Finding the pressure at which KAgBr2 (P-3m1) reaches a set volume per atom

I want the pressure that brings the volume per atom of KAgBr2 (P-3m1) to 27.541 Å³, within 0.100 Å³, and I find it through r2SCAN calculations in VASP. Only the following settings can be used for a run: 0, 1, 2 and 3 GPa.

My first run is at 0 GPa and gives 29.330 Å³. So far the result has been too high. Pressure lowers the volume per atom, which is why I chose 1 GPa for the next run. The result was 28.361 Å³. A linear estimate from the last two runs puts the target near 1.8 GPa, so I run at 2 GPa, the closest setting available. It gives 27.554 Å³. That is within the tolerance, so the search stops here.